We want the biaxial strain in the (0001) plane at which VAl5 (R-3c) has a volume per atom of 15.874 Å³. A deviation of up to 0.040 Å³ is acceptable. The calculations use PBE in GPAW 26.7.0. The calculations are limited to the settings -1, 0, +1 and +2 %.

Step 1: run at 0 %. The value is 15.420 Å³. Physics helps here: stretching a crystal usually gives it more volume. The current value is too low. So we move to +1 %. Its result is 15.654 Å³.

A straight line through the last two runs reaches the target at about +1.9 %. The nearest available setting is +2 %. It gives 15.885 Å³. That is close enough to 15.874 Å³. No further run is needed.